Density among crystals of space group Immm that contain carbon

Among 10 crystals of space group Immm that contain carbon, which one has a density of 5.45 g/cm³, within 0.10 g/cm³? Calculations with PBE in VASP check one candidate at a time.

The candidates and their known mean atomic mass are listed here.

```
candidate,mean atomic mass (u)
Sb2As2C,81.1
Ti3C,38.9
CdC2,45.5
MgSc2C2,27.6
HfC5,39.8
Ti2RuC3,38.8
La2FeCo2C,77.3
MgC,18.2
YPtC2N2,56.0
ZnC,38.7
```

We choose by mean atomic mass. For crystals of space group Immm that contain carbon, a higher mean atomic mass has mostly gone with a higher density.

1. We begin with Ti3C and get 4.41 g/cm³.
2. This is too low, so we need a higher mean atomic mass. YPtC2N2 has 56.0 u. Its result is 5.63 g/cm³.
3. That is too high. So a crystal with a lower mean atomic mass is next: CdC2, with 45.5 u. It gives 5.45 g/cm³.

So this is the crystal we wanted. It meets 5.45 g/cm³.